We search 8 crystals of four elements for an effective hole mass of 0.439 mₑ, within 0.030 mₑ, calculating one candidate at a time with r2SCAN+D3(BJ) in VASP 6.6.1. Structural relaxation was done separately, with PBE, before these calculations.

The following table gives each candidate with its band gap, taken from earlier calculations.

```
candidate           band gap (eV)
K2CuBiCl6 (Fm-3m)             1.2
K2CuBiBr6 (Fm-3m)             0.9
Ag3Bi2SbS6 (P-3m1)            0.4
ZnAl6SnN8 (Pm)                2.7
K2CuBiI6 (Fm-3m)              0.5
Ga3SbAsP (Cm)                 0.5
LaLuAl2O6 (I-42m)             4.4
MgCdSn2O6 (R3)                2.2
```

Since earlier results for crystals of four elements mostly pair a larger band gap with a larger effective hole mass, the candidates are chosen accordingly.

The search begins with LaLuAl2O6. Its effective hole mass is 1.136 mₑ.

This is too high, so a crystal with a smaller band gap is next: MgCdSn2O6, with a band gap of 2.2 eV. It gives 2.280 mₑ.

Against the rule of thumb, the value for MgCdSn2O6 departs from the target. The band gap is therefore only a partial guide, and the search continues. Being above the target, this calls for a smaller band gap. K2CuBiI6, at 0.5 eV, gives 0.344 mₑ.

Below the target, the search moves to a larger band gap and takes K2CuBiBr6 (0.9 eV). This gives 0.427 mₑ.

This crystal satisfies the tolerance and is the one looked for, and the search concludes after four runs.